### A target ionisation energy among sheets that contain gallium

We are looking among 8 sheets that contain gallium for one with an ionisation energy of 7.021 eV, give or take 0.030 eV. Each candidate is calculated separately with PBEsol in GPAW. Here is the mean nearest-neighbour distance of each candidate, as found in earlier calculations.

```
candidate,mean nearest-neighbour distance (Å)
Ga8Te2Se5S,2.46
Al4Ga2Se5S,2.40
Li3AlGa2S6,2.34
Ga2InSe2S,2.44
GaIn2S3,2.40
Ga3In3Te2Se4,2.54
AlGa3Te4,2.56
Ga3Tl3Se4S2,2.46
```

In earlier results for sheets that contain gallium, the ionisation energy was mostly lower where the mean nearest-neighbour distance was larger. This tells us which candidate to try next.

Starting with GaIn2S3, we get 6.377 eV.

Too low, which points to a smaller mean nearest-neighbour distance. Li3AlGa2S6, at 2.34 Å, gives 7.004 eV.

So this crystal is the one we were looking for.